The pressure at which Ti3SiC2 (P6_3/mmc) attains a chosen volume per atom

We next determine the pressure that gives Ti3SiC2 (P6_3/mmc) a volume per atom of 11.60 Å³, within 0.02 Å³, through a series of r2SCAN+rVV10 calculations in the unnamed plane-wave code. Runs are available at 0, 1.5, 3 and 6 GPa and at no other settings.

At 0 GPa, the starting point, the result is 11.94 Å³.

The value so far is too high. Since pressure lowers the volume per atom, the next run moved to 3 GPa, which gave 11.77 Å³.

The linear estimate based on the last two runs is about 6.0 GPa. Running at 6 GPa, the nearest setting on offer, gives 11.60 Å³.

This meets the target of 11.60 Å³ within the tolerance, which concludes the search.